This part looks for the pressure that gives ZnGa4CdO8 (F-43m) a volume per atom of 10.92 Å³, within 0.03 Å³. All runs use CHGNet 0.3.0 in the chgnet package. The workflow supports runs at 0, 2.5, 5, 7.5 and 10 GPa and at no other settings.

Our first run is at 0 GPa and gives 11.40 Å³. With the value too high at this point, the physics helps: pressure lowers the volume per atom. Following that, the next setting is 5 GPa, which gave 11.05 Å³. Following a straight line through the last two runs, the target falls at about 6.9 GPa. So the next run is at 7.5 GPa, the nearest available setting, giving 10.92 Å³. That falls within the tolerance, which finishes the search after three runs.

The table below lists every run from this section in the order it was carried out.

```
pressure (GPa)  volume per atom (Å³)
0                              11.40
5                              11.05
7.5                            10.92
```